At which biaxial strain in the (100) plane does the volume per atom of Rb4HCl3 (P4/mmm) come to 33.24 Å³? The answer is found by calculations with PBEsol in VASP 6.6.1. A deviation of up to 0.03 Å³ is accepted. Runs are possible only at the following settings: -1.5, -1, -0.5 and 0 %.

Run one uses 0 %. It yields 33.63 Å³.

The current value is too high. It is known that stretching a crystal usually gives it more volume. The search therefore moves to -0.5 %, which gives 33.43 Å³.

A linear estimate from the last two runs puts the target near -0.97 %. The closest setting that can be used is -1 %. It gives 33.23 Å³.

The target of 33.24 Å³ is reached within the tolerance. The search stops after three runs.